Which of 10 films that contain germanium has an ionisation energy of 7.7 eV, within 0.1 eV? The ionisation energy is calculated for one candidate at a time with PBE in GPAW 26.7.0.

The band gap of every candidate is known from earlier calculations and listed below.

```
candidate,crystal structure,film,band gap (eV)
GeSn2Pb(11-20),P3m1,4.6 Å,0.2
GeSn(11-20),R-3m,"6.6 Å, H-capped",0.8
GeO2(001),Pbcn,4.8 Å,2.9
Si2Ge3Sn(010),Imm2,"12.3 Å, H-capped",0.6
ZnGeO3(11-20),R-3,7.6 Å,1.7
Si3GeSn2(010),Cm,"6.2 Å, H-capped",1.2
GeSe2(110),I-42d,6.4 Å,1.4
Ge2SnTeSe2(11-20),P3m1,6.2 Å,0.7
Ge2TeSe(10-10),–,"7 Å, Se at the surface",0.2
GeSnTeSe(11-20),R3m,8.5 Å,0.8
```

In earlier results on films that contain germanium, the ionisation energy was mostly higher for those with a larger band gap. This trend guides the choice.

We begin with ZnGeO3(11-20). Its ionisation energy comes out as 7.2 eV.

Since the value falls short of the target, we pick GeO2(001), with a larger band gap of 2.9 eV. Its result is 7.7 eV.

This is the crystal the search was looking for. It took two runs.